# Volume per atom of La2O3 (P-3m1) as a function of pressure

The search described here concerns the pressure at which the volume per atom of La2O3 (P-3m1) attains 15.38 Å³, allowing a deviation of 0.20 Å³. It relies on calculations with PBE, run in the unnamed plane-wave code. Results can be obtained at -2, -1, 0, 0.9, 2.1, 4.5, 9, 15, 22.5 and 30 GPa, and at no other settings.

At 0 GPa, the first run produces a value of 16.64 Å³.

It is known that pressure lowers the volume per atom. As the value at this stage is too high, the search proceeds to 9 GPa, which gives 15.48 Å³.

This value lies within the tolerance, and the search concludes.